## Matching a given maximum atomic spin moment among crystals that contain nickel

Which of 12 crystals that contain nickel has a maximum atomic spin moment of 1.8 μB, within 0.1 μB? To answer this, the maximum atomic spin moment is computed for each candidate in turn, with PBEsol in FLEUR MaX-R8.1. The density of states near the Fermi level of each candidate, known from earlier calculations, is listed in the following table.

| candidate | structure | DOS within 0.2 eV of the Fermi level (states/eV per atom) |
|---|---|---|
| Co3Ni3Ru2 | P-4m2 | 1.6 |
| Fe6NiPt | P4/mmm | 1.0 |
| CrNiSe2 | P-3m1 | 0.6 |
| Ni3Pt | Pmmm | 1.6 |
| Fe4Co3Ni | Cmmm | 1.0 |
| Co2NiPd | Cmmm | 1.1 |
| Mn3Zn4Ni | Cmmm | 0.7 |
| CaCoNiBi2 | I-4m2 | 0.9 |
| Fe6CoNi2Pd | P4mm | 0.9 |
| Ni2AgRh | P3m1 | 1.5 |
| CoNi3 | Cu3Au type | 1.5 |
| Ni2PdPt | Pmmm | 1.5 |

In selecting candidates, use was made of the observation that crystals that contain nickel with a higher density of states near the Fermi level mostly have a smaller maximum atomic spin moment, according to earlier results.

For the first candidate, Ni3Pt, the maximum atomic spin moment comes out as 0.7 μB.

To raise the result, a candidate with a lower density of states near the Fermi level is selected: Co2NiPd (1.1 states/eV per atom), giving 1.8 μB.

Its value lies within the tolerance, and it is thus the crystal sought.